This section searches 11 crystals of space group Pm for a density of 9.395 g/cm³, within 0.200 g/cm³. Each candidate is calculated in turn with r2SCAN in the unnamed plane-wave code. The mean atomic mass is known for all candidates. The table lists it.

```
candidate    mean atomic mass (u)
CoNiCu4Ag2                     73
Ta2WCN2                        98
Zr3Hf3C2N2                     86
In3Cu2Ag5                     101
AlGa2InSb4                     96
Zr3Hf4IrSi8                    88
ScAl2GaN4                      28
Sr2SeSO6                       38
Zn3HgS4                        66
Ni3Cu3Sn2                      76
PdRu3Si3Ge                     71
```

Among crystals of space group Pm, a higher mean atomic mass mostly goes with a higher density. The search uses this to pick candidates.

The search starts with ScAl2GaN4. The result is 4.019 g/cm³. Too low a value calls for a higher mean atomic mass. The next candidate is PdRu3Si3Ge, at 71 u. The result is 8.386 g/cm³. The result is too low. So the search turns to a higher mean atomic mass. The choice is Ni3Cu3Sn2, at 76 u. Its result is 9.530 g/cm³. The tolerance is met. The search ends after three runs.